Searching among crystals of three elements for a prescribed Debye temperature

Which of 13 crystals of three elements has a Debye temperature of 771.5 K, within 20.0 K, is examined here with PBEsol in GPAW, the Debye temperature being calculated for one candidate at a time.

As a starting point, the volume per atom of each candidate, as determined in earlier calculations, is shown below.

```
candidate  structure  volume per atom (Å³)
Sr2AsBr         R-3m                  32.1
TiVC2         P4/mmm                   9.3
CaClF         P4/nmm                  16.7
TiBeSi      P6_3/mmc                  12.4
GeSnPb2        P-4m2                  34.5
PbAs2O6        P-31m                  12.8
CdSe3C          R-3c                  22.7
LaYO3           P3m1                  14.6
LiGa2Ni      Heusler                  12.5
Ba3As2S8       P-3m1                  25.9
Zn3CdO4         Amm2                  13.4
RbYS2           R-3m                  26.4
LaYCl6           P-6                  24.3
```

For crystals of three elements, it is known from earlier results that the Debye temperature is mostly lower where the volume per atom is larger. This relation served as a guide in the search. The search is begun with Zn3CdO4, giving 304.7 K. This result is too low, so a crystal with a smaller volume per atom is taken next: TiVC2, with a volume per atom of 9.3 Å³. It gives 979.2 K. Linear estimation based on the previous two results points to a volume per atom of about 10.6 Å³. Accordingly, TiBeSi, with 12.4 Å³, is calculated next, giving 759.2 K. The target of 771.5 K is reached within the tolerance, and the search was completed after three runs with this crystal.